## Finding the biaxial strain in the (0001) plane that gives Zn4CdS5 (R3m) a chosen mean nearest-neighbour distance

We look for the biaxial strain in the (0001) plane at which Zn4CdS5 (R3m) has a mean nearest-neighbour distance of 2.328 Å, within 0.001 Å, using PET-OMAD-S in UPET 0.3.1. Only the settings -2.4, -1.2, 0, +1.2 and +2.4 % are available for runs.

The search begins with a run at 0 %, which gives 2.334 Å.

So far the result is too high, and stretching a crystal usually moves its atoms apart. That points to -2.4 % as the next setting. It gives 2.321 Å.

A straight line through the last two runs reaches the target at about -1.1 %. The nearest available setting is -1.2 %, which gives 2.328 Å.

The result lies within the tolerance, and the search is done after three runs.